### Finding the biaxial strain in the (100) plane at which LiZrNbAg (Pmm2) attains a chosen volume per atom

Using PET-OMat-S in UPET 0.3.1, I searched for the biaxial strain in the (100) plane at which the calculated volume per atom of LiZrNbAg (Pmm2) equals 18.25 Å³ to within 0.04 Å³. Calculations can be carried out only at the following settings: -1, 0, +1 and +2 %.

The first run, at −1 %, gave 18.02 Å³. It is known that stretching a crystal usually gives it more volume. As my value so far was too low, I moved to 0 %, where the calculation gave 18.27 Å³. The result agrees with the target within the tolerance, and the search was complete after two runs. Between the computed settings, 18.25 Å³ would be reached exactly at approximately −0.08 %.